This search looks for the biaxial strain in the (001) plane at which the in-plane stress of Al2InN3 (Cmc2_1) hits -4.3 GPa to within 0.7 GPa, using PBE as implemented in VASP. Calculations can be done at -2, -1, +1 and +2 %, and at no other setting.

The first run, at +1 %, gives 3.5 GPa.
Our last value was too high, and since more stretching needs more tensile stress, we know where to look next. The run at -2 % gives -8.0 GPa.
The linear estimate from the two latest results is about -1.0 %. At -1 %, the nearest available setting, the result is -3.8 GPa.
This is within the tolerance, and the search is complete after three runs.